**Selecting among films with (100) faces by ionisation energy**

Which of 14 films with (100) faces has an ionisation energy of 5.22 eV, within 0.10 eV? To answer this, the ionisation energy is calculated with LDA in SIESTA 5.4.2 for one candidate after another. The calculations were performed on crystal structures previously relaxed with PBE. The following table gives the band gap of the candidates, based on earlier calculations.

```json
[
  {"candidate": "Al2GaInN4(100)", "crystal structure": "I-4", "film": "11.5 Å", "band gap (eV)": 0.40},
  {"candidate": "Y2ScInN4(100)", "crystal structure": "I4/mmm", "film": "11.9 Å", "band gap (eV)": 0.25},
  {"candidate": "AlIn2SbAs2(100)", "crystal structure": "Imm2", "film": "6.5 Å", "band gap (eV)": 0.33},
  {"candidate": "MgGeN2(100)", "crystal structure": "Pna2_1", "film": "13.9 Å", "band gap (eV)": 1.28},
  {"candidate": "YZnAsO(100)", "crystal structure": "P4/nmm", "film": "4.0 Å", "band gap (eV)": 1.21},
  {"candidate": "ZnHg2Te2Se(100)", "crystal structure": "I-4m2", "film": "9.0 Å", "band gap (eV)": 0.85},
  {"candidate": "AlIn2N3(100)", "crystal structure": "Cmc2_1", "film": "5.1 Å", "band gap (eV)": 0.28},
  {"candidate": "GaAlAs2(100)", "crystal structure": "P-4m2", "film": "14.3 Å", "band gap (eV)": 0.83},
  {"candidate": "CdSiO3(100)", "crystal structure": "C2/m", "film": "6.7 Å", "band gap (eV)": 2.20},
  {"candidate": "CaZrO3(100)", "crystal structure": "Pnma", "film": "8.7 Å", "band gap (eV)": 3.67},
  {"candidate": "AlGa2Sb3(100)", "crystal structure": "Imm2", "film": "4.4 Å", "band gap (eV)": 1.11},
  {"candidate": "Al2GaAs3(100)", "crystal structure": "Imm2", "film": "10.2 Å", "band gap (eV)": 0.82},
  {"candidate": "HfO2(100)", "crystal structure": "Pca2_1", "film": "7.9 Å", "band gap (eV)": 3.88},
  {"candidate": "Si2Sn(100)", "crystal structure": "I-4m2", "film": "6.2 Å, H-capped", "band gap (eV)": 0.94}
]
```

For films with (100) faces, earlier results indicate that the ionisation energy is mostly higher where the band gap is larger. The choice of candidates follows this trend. Starting with AlIn2SbAs2(100), the calculated ionisation energy is 5.01 eV. Since the value is too low, the next choice is Al2GaInN4(100), with a larger band gap of 0.40 eV. The result is 4.94 eV. The result for Al2GaInN4(100) moved away from the target, against the rule of thumb, so the band gap does not settle the matter on its own. The search continues. Since the value is too low, the next choice is Al2GaAs3(100), with a larger band gap of 0.82 eV. The result is 5.28 eV. This is the crystal the search was looking for.